Which of these 11 crystals of space group Cmcm has a shear modulus of 124.28 GPa, within 4.00 GPa? I answered this with PET-OMat-S calculations in UPET, one candidate after another. Earlier calculations give the following volume per atom for the candidates:

```
candidate  volume per atom (Å³)
Zr3VN                      17.1
ScZnNi                     15.6
Li2NiAs2                   16.7
Na2NiAs2                   21.2
ZrV2C                      12.9
CoRu                       12.1
NiMoO4                     13.2
BaCdSeO                    24.1
Mo3B                       13.2
K2NiAs2                    27.2
NaVZnO4                    12.6
```

Among crystals of space group Cmcm, a larger volume per atom has mostly gone with a lower shear modulus in earlier results, so I let that guide which candidate to try. I start with Li2NiAs2, which gives 26.97 GPa. To bring the value up I go to a smaller volume per atom: NaVZnO4 at 12.6 Å³ gives 18.91 GPa. With NaVZnO4 the value went the wrong way, contrary to the rule of thumb. The volume per atom alone does not decide it, and I go on. To bring the value up I go to a smaller volume per atom: CoRu at 12.1 Å³ gives 123.48 GPa. This is the crystal I was looking for.